# NiP2 (C2/c): the biaxial strain in the (100) plane required for a given mean nearest-neighbour distance

What biaxial strain in the (100) plane brings the mean nearest-neighbour distance of NiP2 (C2/c) to 2.148 Å, within 0.003 Å? This was settled by calculations with PBEsol, using VASP. Calculations are restricted to the settings -1.6, -0.8, 0, +0.8 and +1.6 %, and no others can be run.

A first run was made at 0 % and gave 2.179 Å. The run so far gave a value that is too high, and stretching a crystal usually moves its atoms apart. This points towards -0.8 %, which was run next and gave 2.163 Å. A linear estimate from the last two runs puts the target at about -1.55 %, so the nearest setting available, -1.6 %, was used next. It gave 2.148 Å. With this result the target of 2.148 Å is reached within the tolerance, and the search was ended after three runs.